Among 15 crystals that contain tungsten, the one with a formation energy of −2.84 eV/atom, within 0.10 eV/atom, is sought. The formation energy is calculated for one candidate at a time, with vdW-DF in SIESTA. For each candidate, the mean atomic mass is known in advance. The values are as follows.

```
candidate   structure  mean atomic mass (u)
NbWCN             R3m                    76
TaVW2            Pmmm                   150
Ti2NbWO8           Pm                    42
TaW2Mo           Pmmm                   161
TaRuW2          F-43m                   162
Ti2Cu3IrW2       I4mm                   106
NbW              Cmme                   138
Nb3W4Mo          Cmm2                   139
VWO5               Cc                    45
WMoO6            P4mm                    47
Ti2CoCu3W2       I4mm                    89
TiWO5              Cc                    45
HfWO5            I4mm                    63
NbWS4           P-6m2                    67
TaNbW2          F-43m                   160
```

For crystals that contain tungsten, earlier results indicate that mean atomic mass and formation energy mostly rise together. The candidates are chosen with this in mind.

First, Nb3W4Mo is calculated. The result is −0.02 eV/atom. The value is too high. The next candidate, Ti2NbWO8, has a lower mean atomic mass (42 u). For it, −2.81 eV/atom is obtained. The crystal sought has therefore been found.